Target: a shear modulus of 30.58 GPa, within 3.00 GPa. The candidates are 14 crystals of space group Pmmm. Their shear modulus is calculated one by one with SevenNet-l3i5 in SevenNet 0.13.0.

Earlier calculations supply the volume per atom. The table gives it for every candidate.

```
candidate   volume per atom (Å³)
Fe6Co5Pd                  11.784
InCuAgPt                  16.569
CoNiIrMo                  12.841
CoNiPt2                   13.432
MnFeNiPd                  12.688
Co3Ni7PdPt                11.764
AlCuAgPt                  14.758
FeCoAuPd                  14.243
HfRu2W                    16.347
Sc2ZrAs2S2                21.573
Y4AlInN6                  13.604
MnFeNi2                   11.262
Ni3Pd3Si2                 12.773
CrFeNi2                   11.059
```

Earlier results for crystals of space group Pmmm show a trend. Those with a larger volume per atom mostly have a lower shear modulus. This guides the choice. The rule applies only to crystals of space group Pmmm. The search starts with MnFeNi2. The result is 64.31 GPa. Too high. The next pick is AlCuAgPt, whose volume per atom is larger, at 14.758 Å³. The result is 39.99 GPa. The last two results suggest, on a straight line, a volume per atom of about 16.111 Å³. The nearest candidate still open is HfRu2W (16.347 Å³). Its result is 21.15 GPa. The search ends without a match. The results so far and the search rule put the wanted volume per atom between 14.758 Å³ and 16.347 Å³. No untried candidate falls in that range. The closest result came from AlCuAgPt, at 39.99 GPa. The search took three runs.